At which biaxial strain in the (100) plane does the mean nearest-neighbour distance of AlGa5In2N8 (Cm) come to 1.990 Å, within 0.001 Å? This is determined with PBE in SIESTA 5.4.2. Calculations are available only at 0, +1.5, +3 and +4.5 %.

The calculation at 0 % comes first and gives 1.979 Å. The current value is too low, and stretching a crystal usually moves its atoms apart. Accordingly, +1.5 % is tried next and yields 1.990 Å. The result matches the target of 1.990 Å within tolerance, and no further runs are needed.